Aim of this experiment: find the share of Cd replaced by Hg that brings the lattice parameter a of CdS (wurtzite) to 4.1598 Å (tolerance 0.0020 Å). Method: PBEsol, as implemented in VASP 6.6.1. Keep in mind that calculations are possible at 0, 33.3, 50, 83.3 and 100 % and at no other settings.

The first run, at 100 %, gives 4.1665 Å. The first run used a setting at one end of the available range, and its result came out too high. Only settings on one side are left to try, so the next run uses 50 %. It gives 4.1460 Å.

A straight line through the two latest points gives about 84 %. We run the nearest available setting, 83.3 %, and get 4.1592 Å. With this, the target of 4.1598 Å is met within the tolerance, and the search stops.